A search over share of Na replaced by Li for a chosen lattice parameter a of NaCNO (R3m)

The aim was to find the share of Na replaced by Li at which the lattice parameter a of NaCNO (R3m) reached 5.739 Å, within 0.030 Å. This was done with PBE calculations in Quantum ESPRESSO 7.5. Only the settings 0, 33.3, 66.7 and 100 % were available for the runs.

The first value obtained, at 33.3 %, was 6.221 Å. The value was too high. Since one run alone did not show which way to go, a second run followed at 0 %, giving 6.401 Å. The change had been in the wrong direction, so 66.7 %, on the opposite side, was tried next and gave 6.070 Å. The change had been in the right direction but too small, so 100 % was tried next and gave 5.730 Å. This met the target within the tolerance, which concluded the search.